Among 10 crystals that contain lanthanum we look for a crystal whose bulk modulus is 38.4 GPa to within 5.0 GPa. Each candidate is calculated separately with PBEsol, using VASP.

For each candidate, the table lists the mean nearest-neighbour distance obtained in earlier calculations.

| candidate | structure | mean nearest-neighbour distance (Å) |
|---|---|---|
| La2Be3As4 | P-6m2 | 2.3695 |
| LaRh3B | Pm-3m | 2.2868 |
| LaMg3 | Fm-3m | 3.2153 |
| La2Hg | I4/mmm | 3.2964 |
| LaIr2Si2 | I4/mmm | 2.5640 |
| LaRh2Si2 | I4/mmm | 2.5546 |
| La2Zr2O7 | Fd-3m | 2.1593 |
| LaCo2Si2 | I4/mmm | 2.4364 |
| LaAl3Pd2 | P6/mmm | 2.7230 |
| LaPtBi | half-Heusler | 2.9717 |

For crystals that contain lanthanum, earlier results suggest that a larger mean nearest-neighbour distance usually comes with a lower bulk modulus, so the choice follows that trend.

The calculation for LaPtBi, the first candidate, gives a bulk modulus of 89.0 GPa. This is too high, so a crystal with a larger mean nearest-neighbour distance is taken next: La2Hg, with 3.2964 Å. It gives 37.0 GPa. Its result lies within the tolerance, so this is the crystal that was looked for.